A volume per atom of 37.94 Å³ is wanted, within 1.00 Å³. The candidates are 15 crystals that contain potassium. Each is calculated in turn, with PBEsol in VASP.

For each candidate, the mean atomic mass is known in advance. The values are as follows.

| candidate | mean atomic mass (u) |
|---|---|
| KNaTe (half-Heusler) | 63 |
| K6NbVSe8 (R3) | 63 |
| K4Se3S3 (P1) | 49 |
| KNaSeO4 (P-3m1) | 29 |
| RbKMn2F6 (Fm-3m) | 35 |
| K3NaTeSO8 (P3m1) | 31 |
| K5AuP2 (P6_3/mmc) | 57 |
| KNaAl2Ge2 (P4mm) | 44 |
| CsKTe (half-Heusler) | 100 |
| KYCo2O6 (P4/mmm) | 34 |
| CsKPb2I6 (P4/mmm) | 135 |
| K3IBr2 (I4/mmm) | 67 |
| K4Cl3F (Pm-3m) | 35 |
| KLiTa2S6 (R3) | 60 |
| KCNO (Pbcm) | 20 |

It has been found for crystals that contain potassium that, where the mean atomic mass is higher, the volume per atom is mostly larger as well. This guides the search. The search begins with KYCo2O6. It gives 10.40 Å³. The result is too low. A higher mean atomic mass is therefore sought. CsKTe is chosen (100 u), and it gives 51.26 Å³. The target is placed at a mean atomic mass of about 78 u by a straight line. The nearest candidate left is K3IBr2, with 67 u. It gives 38.06 Å³. A value of 38.06 Å³ is found for K3IBr2. This meets 37.94 Å³. All together, three runs were needed.